Using G0W0@PBEsol in VASP, I went through 8 crystals that contain magnesium one at a time to find one with a minimum direct gap of 5.72 eV, allowing 0.10 eV. The geometries came from an earlier relaxation with PBE. Each candidate's mean atomic mass was known in advance and is given here.

```
candidate        mean atomic mass (u)
MgZnW2O8 (P2)                   48.78
BaMg2P2 (P-3m1)                 49.58
MgSiO3 (R32)                    20.08
Mg2HfGeO6 (R3)                  39.57
Mg2TiGeO6 (R3)                  26.51
Mg4ZrN4 (P-43m)                 27.16
Mg2ZrGeO6 (R3)                  30.85
MgZn3O4 (Pmm2)                  35.56
```

Among crystals that contain magnesium, earlier results showed mean atomic mass and minimum direct gap mostly moving in opposite directions: a higher mean atomic mass usually meant a smaller minimum direct gap. This guided the choice.

1. My first pick was BaMg2P2, with a result of 2.52 eV.
2. Since the value was too low, I went for Mg2ZrGeO6, with a lower mean atomic mass of 30.85 u. It came out at 5.82 eV.

That was within the tolerance of the target, so this crystal was the one I was looking for.